The surface energy across films with (11-20) faces and a match to the target

Here is how I searched 10 films with (11-20) faces for a surface energy of 1.20 J/m², to within 0.09 J/m². Each candidate was calculated separately with PET-MAD-S 1.6 in UPET.

I already had the mean nearest-neighbour distance of every candidate from previous calculations, listed below.

```
candidate         crystal structure    film  mean nearest-neighbour distance (Å)
PdPtF6(11-20)                   R-3   5.3 Å                                1.927
Rh(11-20)                       hcp   8.2 Å                                2.574
Mg4TeSeS2(11-20)               P3m1  10.5 Å                                2.469
Sc3InN4(11-20)                 R-3m   8.1 Å                                2.144
Y4CdAs4S(11-20)                 R3m   4.5 Å                                2.728
Li4CdP2(11-20)                 R-3m   4.4 Å                                2.393
Nb2CS(11-20)               P6_3/mmc   6.5 Å                                2.228
MgZnTe2(11-20)                 P3m1   8.8 Å                                2.644
ScSe(11-20)               NiAs type   7.5 Å                                2.650
AlN(11-20)                 P6_3/mmc   6.6 Å                                1.876
```

For films with (11-20) faces, previous results suggest that a larger mean nearest-neighbour distance tends to mean a lower surface energy, and I picked candidates accordingly.

I began with Y4CdAs4S(11-20) and found a surface energy of 0.22 J/m².

Too low. Next I took Li4CdP2(11-20), whose mean nearest-neighbour distance is smaller (2.393 Å), and got 0.50 J/m².

As the last result was too low, the search moved to a smaller mean nearest-neighbour distance and took Sc3InN4(11-20) (2.144 Å), giving 2.72 J/m².

Following a straight line through the last two results, the target lies at a mean nearest-neighbour distance of about 2.314 Å. The nearest crystal left is Nb2CS(11-20) (2.228 Å), and its result was 2.03 J/m².

After four runs, I have to stop the search without a match. Going by the results so far and the rule I used to pick candidates, the crystal we want should have a mean nearest-neighbour distance between 2.228 Å and 2.393 Å, but none of the candidates I haven't tried yet falls in that range. The closest I got was Li4CdP2(11-20)'s, at 0.50 J/m².